## Searching among crystals of space group Fmmm for a chosen degree of spin polarisation near the Fermi level

The task is to find, among 8 crystals of space group Fmmm, a crystal with a degree of spin polarisation near the Fermi level of 5.14 %, within 0.80 %. We calculate the degree of spin polarisation near the Fermi level for one candidate after another, with PBEsol in the unnamed plane-wave code. From earlier calculations, the volume per atom of each candidate is already known. The values are listed below.

```
candidate	volume per atom (Å³)
Al2Co3Au3	13.576
Al2Co3Ag3	13.431
Fe2Co3Ni3	10.584
Fe2Co3Pd3	12.401
NbMnB	11.091
Al2Co3Pt3	12.960
Fe2Co3Pt3	12.617
Al2Co3Cu3	11.283
```

In earlier results for crystals of space group Fmmm, crystals whose volume per atom is larger mostly have a degree of spin polarisation near the Fermi level that is higher. This gives us a reasonable order in which to try the candidates.

For Al2Co3Ag3, the first crystal we calculate, the degree of spin polarisation near the Fermi level is 71.28 %. We are above the target, and a crystal with a smaller volume per atom comes next: NbMnB, at 11.091 Å³. Its result is 5.15 %. Since this falls within the tolerance, this crystal is the answer, found after two runs.